Adjusting the density of Al2PbS4 (Cccm) by biaxial strain in the (001) plane

We want to find the biaxial strain in the (001) plane at which the density of Al2PbS4 (Cccm) comes to 4.054 g/cm³, to within 0.010 g/cm³, and use PBEsol calculations in VASP 6.6.1 for this purpose. Runs exist for -2, -1, 0, +1 and +2 % and for no other settings, so the question has to be answered on this grid.

The search begins at 0 %, where the value is 4.105 g/cm³. Our current result is too high. We know from physics that stretching a crystal usually lowers its density. This points to +1 % as the next setting, and the calculation gives 4.054 g/cm³. With this value inside the tolerance, the search is complete after two runs.